The task is to determine the biaxial strain in the (10-10) plane that brings the minimum direct gap of AlN (wurtzite) to 4.238 eV ± 0.010 eV, by calculations with PBEsol in Elk. The structures used here are those obtained by relaxation with LDA. Only the settings -0.8, 0, +0.8 and +1.6 % can be computed.

At 0 %, the starting point, the result is 4.378 eV. The result lies above the target. To learn which way to move, a second run is made at +0.8 %. It gives 4.313 eV. A linear estimate from the last two results puts the target near +1.72 %. The closest setting available, +1.6 %, gives 4.243 eV. This meets the tolerance. The search is complete.